The thickness of a film with (101) faces at which the band gap of SrAlGaSe4 (P4/nbm) equals 2.296 eV within 0.020 eV is sought. Calculations are carried out with PBEsol in the unnamed plane-wave code. Runs are restricted to the settings 4.8, 7.2, 9.6 and 12 Å.

A first calculation at 12 Å yields 1.835 eV. The first run was made at the extreme setting of the range, and the value obtained there was too low. Only settings on one side remain, so 7.2 Å is run next. It gives 1.938 eV. The direction of the last step was correct, but its size was too small. A further step to 4.8 Å gives 2.287 eV. The target is thereby met within the tolerance, so no further runs are made.